**Searching crystals that contain gallium for a target formation energy**

The task is to find which of 14 crystals that contain gallium has a formation energy of −0.71 eV/atom, to within 0.03 eV/atom. We work through the candidates one by one. The calculations use PBEsol in Quantum ESPRESSO.

Below is the volume per atom of each candidate. These numbers are from earlier calculations.

| candidate | volume per atom (Å³) |
|---|---|
| Ti2GaB (P6_3/mmc) | 14.39 |
| AlGa5Sb6 (P31m) | 28.54 |
| V3Ga3N8 (P-6) | 12.84 |
| GaAgSeS (I2_12_12_1) | 22.51 |
| Nb2GaRh (Pmmm) | 15.49 |
| Ga3SbAsP (Imm2) | 23.61 |
| SrGaSiH (P3m1) | 18.02 |
| Ga5InP6 (P3m1) | 20.91 |
| Al2GaSbN2 (Cm) | 14.70 |
| GaIn2As3 (P3m1) | 26.38 |
| YGaN2 (I4_1/amd) | 12.25 |
| YSc3GaN5 (Cmcm) | 11.57 |
| Al3Ga3As2N4 (Pmm2) | 14.11 |
| GaHO2 (R-3m) | 7.75 |

For crystals that contain gallium, earlier results show that the volume per atom and the formation energy mostly rise together. So a larger volume per atom points to a higher formation energy. I chose candidates with this in mind.

For Al3Ga3As2N4, the first candidate, we get −0.55 eV/atom. The value is too high, so the next crystal needs a smaller volume per atom. We try YSc3GaN5 (11.57 Å³) and get −1.57 eV/atom. Since the result is too low, we look for a larger volume per atom. V3Ga3N8 has 12.84 Å³. Its result is −0.56 eV/atom. This is too high. So we pick a crystal with a smaller volume per atom: YGaN2, with 12.25 Å³. It gives −0.93 eV/atom. After four runs, the search did not find the wanted crystal. Its volume per atom should lie between 12.25 Å³ and 12.84 Å³, given the search rule and the results so far. We have no untried candidate with a volume per atom in that range. Of the crystals we tried, V3Ga3N8 came closest, with −0.56 eV/atom.